The share of Te replaced by S at which the volume per atom of Zn4Te3Se (P-43m) reaches 25.718 Å³, within 0.400 Å³, is determined from calculations with Stillinger-Weber in LAMMPS. The set of settings for which runs are possible is limited to 0, 33.3, 66.7 and 100 %.

Starting at 0 %, the calculation yields 26.883 Å³. Since the value at the extreme setting used first was too high, the search was continued on the only remaining side, with 66.7 %. A value of 22.845 Å³ was obtained. A straight line through the last two results reaches the target at about 19 %. The nearest available setting, 33.3 %, gives 24.924 Å³. Neither 0 % nor 33.3 % gives a result within the tolerance of the target, although these neighbouring settings bracket 25.718 Å³. The closest result is that of 33.3 %, 24.924 Å³. By linear interpolation, the target would be reached at about 20 %.

All runs described above are listed in the following table in the order in which they were performed.

\begin{tabular}{lr}
\hline
share replaced (\%) & volume per atom (Å³) \\
\hline
0 & 26.883 \\
66.7 & 22.845 \\
33.3 & 24.924 \\
\hline
\end{tabular}